At which biaxial strain in the (110) plane does the band gap of AlGaCdS4 (I-4) reach 2.413 eV, within 0.008 eV? Calculations with PBEsol in VASP answer this. Calculations are available only at the following settings: -3, -2, -1 and 0 %.

The first run, at −2 %, gives 2.341 eV. This is too low, and one run does not show which way to go. A second run at −1 % gives 2.393 eV. The last step went the right way but not far enough, so 0 % comes next. It gives 2.415 eV. With this value inside the tolerance, no further runs are needed.